Here the goal is a minimum optical phonon frequency of 166.4 cm⁻¹ for LaB6 (Pm-3m), to within 1.0 cm⁻¹, by adjusting the pressure. I did the calculations with MACE-MPA-0 in MACE. Keep in mind that I can only compute at 0, 2, 4, 6 and 8 GPa.

My first run was at 0 GPa, which gives 161.4 cm⁻¹. A run at one limit of the range gave a value that is too low. The search can only move inward from there. Next comes 2 GPa, with a result of 166.7 cm⁻¹. That falls inside the tolerance, and the search took two runs in total.